### A target ionisation energy among films that contain cadmium

Suppose we want a crystal with an ionisation energy of 5.588 eV, give or take 0.030 eV, among 12 films that contain cadmium. We calculate the ionisation energy of the candidates one by one with PBE, using VASP 6.6.1. For each candidate, the mean nearest-neighbour distance is known from previous calculations. These values are collected here.

```
candidate,crystal structure,film,mean nearest-neighbour distance (Å)
ZnCd3HgTe5(11-20),R3m,4.6 Å,2.735
MgCdTe2(11-20),P3m1,11.4 Å,2.793
Cd4HgS5(11-20),R3m,6.3 Å,2.512
Cd2TeSe(11-20),P3m1,4.5 Å,2.655
CdSiAs2(110),I-42d,4.2 Å,2.388
SrCdGeTe4(100),–,"13 Å, Te at the surface",2.783
HgCdTe2(11-20),R3m,7.1 Å,2.822
CdZnS2(11-20),P3m1,8.0 Å,2.361
MgCd2Te2Se(11-20),P3m1,9.1 Å,2.693
CdPbTe2(11-20),R-3m,11.2 Å,2.978
CdSe(10-10),wurtzite,11.4 Å,2.632
MgCdS2(11-20),R-3m,11.4 Å,2.538
```

A useful guide here comes from earlier results for films that contain cadmium. In these, a larger mean nearest-neighbour distance is mostly found together with a lower ionisation energy, and we chose candidates accordingly.

Our first choice is Cd4HgS5(11-20), with a calculated ionisation energy of 5.824 eV. Since we are above the target, we look for a larger mean nearest-neighbour distance. For CdSe(10-10) it is 2.632 Å, and the result is 5.709 eV. From a linear estimate based on the last two results, a mean nearest-neighbour distance of about 2.758 Å should reach the target. The best match left is ZnCd3HgTe5(11-20), at 2.735 Å, which gives 5.357 eV. Drawing a straight line through the last two results, we expect the target near a mean nearest-neighbour distance of 2.667 Å. The closest remaining candidate is Cd2TeSe(11-20) (2.655 Å), which yields 5.718 eV. The last two results define a straight line, which meets the target at a mean nearest-neighbour distance of about 2.684 Å. Of the remaining candidates, MgCd2Te2Se(11-20) with 2.693 Å is nearest to this, and it gives 5.608 eV. So this is the crystal that was sought, and the search ends at this point.